We have 11 crystals that contain magnesium and want one with an effective hole mass of 0.23 mₑ, give or take 0.03 mₑ. Each candidate gets its own PBEsol+U calculation in VASP 6.6.1. The atomic positions and cell shapes are relaxed beforehand with PBEsol. The following table collects the band gap of each candidate, as known from earlier calculations.

```
candidate             band gap (eV)
MgZnCd2Te4 (I-4)              1.258
MgTiO3 (Imma)                 2.530
MgZnCd2Se4 (I-4)              1.231
MgCd3SeS3 (R3m)               1.349
MgZnAl4Se8 (F-43m)            1.668
MgZn2CdS4 (P3m1)              1.764
MgAl2Se4 (spinel)             1.694
MgZnHgTe3 (Imm2)              0.735
MgZnCd2Te2Se2 (P1)            1.121
Mg3Zn2CdSe3S3 (P31m)          1.923
MgTi2NiO6 (R3)                3.264
```

The search draws on a trend in earlier results for crystals that contain magnesium. Those with a larger band gap mostly show a larger effective hole mass. MgZnCd2Se4 goes first, with an effective hole mass of 0.27 mₑ. Since the value lies above the target, we choose MgZnCd2Te2Se2 for its smaller band gap, 1.121 eV. Its result is 0.24 mₑ. This is the crystal the search is after, found after two runs.